**Crystals of four elements: screening by effective hole mass**

Which of 10 crystals of four elements has an effective hole mass of 0.331 mₑ, within 0.080 mₑ? To answer this, the effective hole mass is computed for each candidate in turn, with PW91 in VASP 6.6.1. These calculations used structures relaxed in advance with PBEsol.

Values of minimum direct gap from earlier calculations are available for all candidates and are given below.

```json
[
  {"candidate": "In2Au2S3O3", "structure": "C2", "minimum direct gap (eV)": 0.94},
  {"candidate": "MgZnSi2O6", "structure": "R3", "minimum direct gap (eV)": 4.83},
  {"candidate": "AlAgGe2O6", "structure": "R-3", "minimum direct gap (eV)": 2.06},
  {"candidate": "ScZn2CuS4", "structure": "I-42m", "minimum direct gap (eV)": 2.00},
  {"candidate": "Zn2AlCuS4", "structure": "I-42m", "minimum direct gap (eV)": 1.80},
  {"candidate": "SrHf2PbS6", "structure": "Amm2", "minimum direct gap (eV)": 1.01},
  {"candidate": "Hf3SnPb2O9", "structure": "P4/mmm", "minimum direct gap (eV)": 2.18},
  {"candidate": "ScAlIn4N6", "structure": "P3m1", "minimum direct gap (eV)": 0.75},
  {"candidate": "Cs2Pb2BrCl5", "structure": "Cmmm", "minimum direct gap (eV)": 1.99},
  {"candidate": "Y2ZrHfO7", "structure": "Cm", "minimum direct gap (eV)": 4.63}
]
```

Earlier results for crystals of four elements show that a larger minimum direct gap mostly goes with a larger effective hole mass. This tendency guided the choice of candidates.

The first candidate is AlAgGe2O6, with a calculated effective hole mass of 3.008 mₑ.

The result lies above the target, so ScAlIn4N6, whose minimum direct gap is smaller at 0.75 eV, is calculated next. It yields 0.357 mₑ.

The calculation for ScAlIn4N6 gives 0.357 mₑ, within the tolerance of the target. In total, two runs were made.